**Screening crystals of space group C2/m by band gap**

Among 8 crystals of space group C2/m, one with a band gap of 2.87 eV is sought. The tolerance is 0.07 eV. Candidates are calculated one after the other with revTPSS in VASP. Relaxation of the structures was done first, with HSE06.

For all candidates, the mean atomic mass is known in advance. The values follow.

```
candidate,mean atomic mass (u)
LaAlCu2O4,44.62
Mg6Te5Se,71.90
LaAlAu2O4,77.98
CdPb5S6,111.73
YSc2Cu3O6,38.79
Li2LaAlO4,30.47
LaAlAg2O4,55.70
CdSn5S6,74.86
```

Earlier results cover crystals of space group C2/m. In them, a smaller band gap usually accompanies a higher mean atomic mass. That trend guides which candidate comes next.

The first candidate is LaAlCu2O4. Its band gap comes out at 1.46 eV. The value falls short. A lower mean atomic mass should help. Li2LaAlO4 has 30.47 u and gives 2.83 eV. This is the crystal sought. The search is complete.